Among 12 crystals that contain aluminium, I wanted one with a bulk modulus of 148.07 GPa, to within 4.00 GPa. The bulk modulus was calculated with PET-OMat-S in UPET for one candidate at a time.

For each candidate, the formation energy from earlier calculations is as follows.

```
candidate       structure  formation energy (eV/atom)
Sc2AlInN4            P2/m                     -1.1206
NbAl10Mo              R-3                     -0.2329
Sc3AlSi             Pm-3m                     -0.1326
ScAl6Ga3In2P12         P1                     -0.5102
Sc2Al2GaInN6           Cm                     -1.0617
La2AlCo2As           P4mm                     -0.5906
Hf4AlGeC2           P-6m2                     -0.7924
Al4CdAs4Te            R3m                     -0.4170
Al3CoCuPt            P4mm                     -0.5835
Al2GaIn5As8            Pm                     -0.2903
Al6SbN5                Cm                     -0.8527
Al2Cu2Pt              R3m                     -0.2627
```

In earlier results for crystals that contain aluminium, the bulk modulus is mostly lower when the formation energy is higher. This trend guides the choice. The first candidate is Al2Cu2Pt, and its bulk modulus comes out as 125.93 GPa. That is too low, so next is a crystal with a lower formation energy: Al4CdAs4Te, with -0.4170 eV/atom. It gives 59.10 GPa. The result for Al4CdAs4Te moved away from the target, against the rule of thumb, so formation energy is not all that counts. I continued the search. To bring the value up I chose Sc2Al2GaInN6, with a lower formation energy (-1.0617 eV/atom). It gives 151.14 GPa. This is the crystal I was looking for, so the search ends here.